A volume per atom of 8.822 Å³, within 0.030 Å³, is targeted for VCoO4 (Cmmm) by varying the biaxial strain in the (100) plane. All runs were made in VASP with PBEsol. The available settings are limited to -2, -1, 0, +1 and +2 %.

The initial run was done at 0 % and yields 8.981 Å³. The value so far is too high. Since stretching a crystal usually gives it more volume, the next run uses −1 %, which gives 8.840 Å³. The target of 8.822 Å³ is thus met within tolerance, and the search stops here.